At what pressure does the mean nearest-neighbour distance of Ti2MoN3 (Immm) come to 2.0776 Å, within a tolerance of 0.0010 Å? Calculations with r2SCAN in VASP 6.6.1 are used to find out. Calculations for this entry are available only at 0, 4, 8 and 12 GPa.

A first calculation at 8 GPa returns 2.0853 Å. So far the result is too high. It is known that pressure usually brings the atoms closer together, so 12 GPa is the natural next step, and it gives 2.0774 Å. The result lies within the allowed deviation from the target, so the search ends after two runs.